This section identifies which of 17 films that contain copper reaches a density of states near the Fermi level of 1.277 states/eV per atom to within 0.030 states/eV per atom. Each candidate is calculated in turn with optB88-vdW in SIESTA 5.4.2. The mean nearest-neighbour distance of each candidate is known from earlier calculations and is listed below.

| candidate | crystal structure | film | mean nearest-neighbour distance (Å) |
|---|---|---|---|
| BaCu2BiAs(101) | – | 8 Å, Bi at the surface | 2.682 |
| BaCu2AsP(101) | – | 8 Å, P at the surface | 2.538 |
| Fe2NiCu3(010) | – | 11 Å, Fe at the surface | 2.496 |
| TiCuSi(001) | – | 9 Å, Si at the surface | 2.557 |
| TiCuRu(001) | – | 9 Å, Ru at the surface | 2.509 |
| NiCu5(010) | – | 11 Å, Cu at the surface | 2.504 |
| Cu2Sb(001) | – | 12 Å, Sb at the surface | 2.621 |
| NiCu(11-20) | R-3m | 6.2 Å | 2.423 |
| TiCu2(001) | – | 9 Å, Cu at the surface | 2.562 |
| NiCu3Ag2(010) | – | 11 Å, Ag at the surface | 2.572 |
| Cu4SbAs(001) | – | 12 Å, As at the surface | 2.578 |
| TiCoCu(001) | – | 9 Å, Co at the surface | 2.388 |
| BaCu2SbAs(101) | – | 8 Å, Sb at the surface | 2.659 |
| Cu4PbSb(001) | – | 12 Å, Pb at the surface | 2.616 |
| ZnCu(110) | CsCl type | 8.2 Å | 2.556 |
| CoNiCu(110) | Imm2 | 10.1 Å | 2.445 |
| Cu4SnSb(001) | – | 12 Å, Sn at the surface | 2.618 |

The choice of candidates follows a trend from earlier results for films that contain copper: a larger mean nearest-neighbour distance mostly comes with a lower density of states near the Fermi level.

As the first candidate, NiCu3Ag2(010) has a density of states near the Fermi level of 0.403 states/eV per atom.

This is below the target, so a crystal with a smaller mean nearest-neighbour distance is next: NiCu(11-20), with 2.423 Å. It gives 1.265 states/eV per atom.

It is the crystal that was looked for, and the search ends here.